Screening crystals of space group Cm that contain tin for a target maximum zone-centre phonon frequency without LO shift

This search covers 11 crystals of space group Cm that contain tin and targets a maximum zone-centre phonon frequency without LO shift of 393 cm⁻¹ within 30 cm⁻¹. The maximum zone-centre phonon frequency without LO shift is calculated for each candidate in turn, with MACE-MPA-0 in MACE. The candidates and their known mean atomic mass are as follows.

| candidate | mean atomic mass (u) |
|---|---|
| SnC7 | 25 |
| GeSnPb5C5 | 107 |
| Si2Ge2Sn | 64 |
| Ni3Sn2Bi2 | 119 |
| Si5GeSn2 | 56 |
| SnPb3TeSe3 | 138 |
| Ga2Cd3SnO8 | 52 |
| NbSn3Se2S6 | 67 |
| MgZnSn2O6 | 42 |
| In3AuSn | 132 |
| ZrSi5SnC5 | 34 |

For crystals of space group Cm that contain tin, earlier results suggest that the maximum zone-centre phonon frequency without LO shift is mostly lower where the mean atomic mass is higher, and the search follows this trend.

1. ZrSi5SnC5 comes first, and its maximum zone-centre phonon frequency without LO shift is 766 cm⁻¹.
2. The value is above the target. The next candidate should have a higher mean atomic mass. NbSn3Se2S6 has 67 u, and it gives 311 cm⁻¹.
3. Drawing a straight line through the latest two results gives a mean atomic mass of about 61 u. We calculate Si2Ge2Sn (64 u) and obtain 375 cm⁻¹.

This crystal fits the search, and no further candidates need to be checked.